At which thickness of a film with (11-20) faces does the net spin moment per atom of TiN (WC type) come to 0.04 μB, within 0.01 μB? We answer this with calculations using PBEsol in VASP. The setup permits runs at 5.7, 7.2, 8.6 and 10.1 Å. No intermediate or further settings enter the calculation.

At 7.2 Å, the first calculation yields 0.12 μB. Too high. A single run gives no direction, so we add a run at 5.7 Å, which yields 0.17 μB. We turn back and try 8.6 Å instead. The result is 0.04 μB. This is close enough to the target of 0.04 μB, and the protocol ends after three runs.

The table that follows gives the complete list of runs, ordered as we perform them.

```
thickness (Å)	net moment per atom (μB)
7.2	0.12
5.7	0.17
8.6	0.04
```